The ionisation energy of TiO2 (rutile) depends on the thickness of a film with (100) faces. Runs with r2SCAN+rVV10 in VASP are used to find where it comes to 8.045 eV, within 0.020 eV. The structures used here come from an earlier relaxation with r2SCAN. Runs can only be done at 4.6, 6.9, 9.2 and 11.5 Å. Nothing in between is available.

A first run at 6.9 Å gives a value of 8.147 eV. The first value lies above the target. Which way to move is not yet known, so a second run follows at 4.6 Å, with 8.337 eV. Wrong direction: the next setting is 9.2 Å, on the opposite side, and it yields 8.044 eV. This lies within the tolerance, and the search ends.